### Adjusting biaxial strain in the (001) plane to reach a set band gap for ZrHf2SiO8 (I-4m2)

For ZrHf2SiO8 (I-4m2), the biaxial strain in the (001) plane giving a band gap of 5.96 eV within 0.01 eV is sought by calculation (HSE06, VASP). The crystal structures were relaxed beforehand with PBEsol. Available settings for the runs: -1.5, -0.75, 0, +0.75 and +1.5 %. No other values can be run.

At 0 % the first run gives 5.94 eV. Below target. To find the direction, a second run at +0.75 %: 6.00 eV. Search ended without a match. The results for 0 % and +0.75 %, which are neighbouring settings, lie on either side of 5.96 eV, both outside tolerance. 0 % is closest at 5.94 eV. Interpolated setting for the target: about +0.25 %.